This search covers 12 crystals that contain lead. The goal is a minimum direct gap of 4.940 eV, within 0.200 eV. Candidates are calculated one at a time with PBE0@PBE in GPAW. These calculations start from structures relaxed with PBEsol.

The mean atomic mass is already known for each candidate. The table lists it.

```
candidate	structure	mean atomic mass (u)
Li8PbO6	R-3	23.9
Pb5TeS4	I4/m	129.2
GePb2O6	C2	64.8
Pb5Te2Se3	C2/m	152.8
HgPb5Te5S	Cm	158.9
SrZr2PbO6	Fm-3m	57.3
Pb4TeSe2S	C2/m	143.3
ZrGa2PbO6	R32	53.4
Ca2PbO4	Pbam	50.2
SnPbBi2O6	R32	84.0
Cs2Pb2I3Br3	Cmmm	130.1
SrHf2PbO6	Fm-3m	74.8
```

Earlier results for crystals that contain lead show a trend. Those with a higher mean atomic mass mostly have a smaller minimum direct gap. We use this to choose the next candidate. The first calculation is for SnPbBi2O6. It gives 2.387 eV. The result is below the target. The next candidate should have a lower mean atomic mass. We take Li8PbO6, whose mean atomic mass is 23.9 u. It gives 4.924 eV. The result is close enough to the target. This crystal is the answer.